## Search among crystals that contain lead for a specified band gap

The task is to find, among 12 crystals that contain lead, one whose band gap equals 1.65 eV within 0.10 eV. Each candidate is calculated in turn with VASP at the revTPSS level. The calculations were performed on structures previously relaxed at the PBE level. The candidates are listed below together with their known mean atomic mass.

```
candidate            mean atomic mass (u)
WPb2O5 (Pnma)                       84.78
SnPb4Se3S2 (R-3m)                  124.85
TiSnPb2O6 (Amm2)                    67.70
HfTiPb2O6 (P4/mmm)                  73.68
HgPb3Te2S2 (P4/mmm)                142.69
Pb7Se5S2 (Immm)                    136.38
TiSnPb2O6 (I4mm)                    67.70
SrTi2PbO6 (P4/mmm)                  48.65
CoPb2TeO6 (Fm-3m)                   69.69
PbP (P-3m1)                        119.09
GeSnPb2Cl8 (Pm)                     74.11
BaTiSnPbO6 (Imm2)                   60.71
```

The choice is guided by earlier results for crystals that contain lead, in which the band gap is mostly smaller where the mean atomic mass is higher. Starting with SnPb4Se3S2, the result is 0.25 eV. Since the result is too low, a lower mean atomic mass is required. The candidate WPb2O5 (84.78 u) gives 1.63 eV. The search is ended here, since this crystal is the one sought. It was found after two runs.